For LaRu4Sb12 (Im-3), the strain along [001] under uniaxial stress is changed until the density is 8.181 g/cm³, within 0.006 g/cm³. All runs are done with r2SCAN in VASP. Only the values -0.75, 0, +0.75 and +1.5 % can be sampled in the calculations.

The starting point is -0.75 %. It gives 8.219 g/cm³. The value is too high at this point. We moved to +0.75 %, since stretching a crystal usually lowers its density. The new value is 8.145 g/cm³.

From a straight line through the last two points, the target lies at about +0.02 %. The run at 0 % gives 8.182 g/cm³. This result lies close enough to the target of 8.181 g/cm³. The search stops after three runs.